Search over pressure for a target band gap in HfSiO4 (I4_1md)

Calculations with r2SCAN in VASP were used to determine at which pressure the band gap of HfSiO4 (I4_1md) comes to 4.032 eV, within 0.005 eV. Runs are available at 0, 5, 10, 15 and 20 GPa and at no other settings, which means the setting in question can only be one of these.

At 0 GPa, the first value obtained is 3.960 eV. With the first run placed at an extreme setting and its result too low, the remaining choices all lay on one side of it. The search therefore continued with 10 GPa, and the result there was 4.008 eV. Drawing a straight line through the two most recent points puts the target at roughly 15.0 GPa, and the run at 15 GPa, the nearest available setting, yields 4.032 eV. This satisfies the tolerance, and the search is complete.